## Which of the crystals of three elements has the wanted volume per atom

Which of 14 crystals of three elements has a volume per atom of 9.35 Å³, within 0.60 Å³? The volume per atom is calculated for one candidate at a time, with vdW-DF-cx in SIESTA 5.4.2. For every candidate, the mean atomic mass is already available:

```
candidate         structure  mean atomic mass (u)
GaCuSe2                R-3m                 72.80
ZrTiGe                 Cmcm                 70.57
LaNi2Ge2             I4/mmm                 80.31
ScPdSb         half-Heusler                 91.05
SrHfO3     cubic perovskite                 62.82
SrMgF4               P4/nmm                 31.32
PtTeS                  P3m1                118.25
NbPBr                 P-6m2                 67.93
InAuSn2               P-3m1                137.30
In6AsP5                  R3                 76.56
ZnSiN2               Pna2_1                 30.37
Y3GaN4                 R-3m                 49.06
GeC2O6                   C2                 21.41
Si4GeC                 P3m1                 32.83
```

For crystals of three elements, those with a higher mean atomic mass mostly have a larger volume per atom. This guides the choice.

First candidate: NbPBr. Result: 19.68 Å³. Too high. Next is GeC2O6, whose mean atomic mass is lower (21.41 u). The result is 8.98 Å³. This crystal matches the target. The search ends.